## Controlling the transverse strain of ZrAl (P4/mmm) through the strain along [001] under uniaxial stress

Calculations with MACE-MPA-0 in MACE 0.3.16 were used to establish the strain along [001] under uniaxial stress at which ZrAl (P4/mmm) attained a transverse strain of -0.55 %, with a tolerance of 0.06 %. The grid of settings comprised -1.6, -0.8, +0.8 and +1.6 % only.

The first run, at -0.8 %, gave 0.30 %.

The result was too high. It is known that a crystal that is stretched in one direction usually shrinks across it. The search therefore moved to +1.6 %, and this run gave -0.57 %. With this result inside the tolerance, the search ended.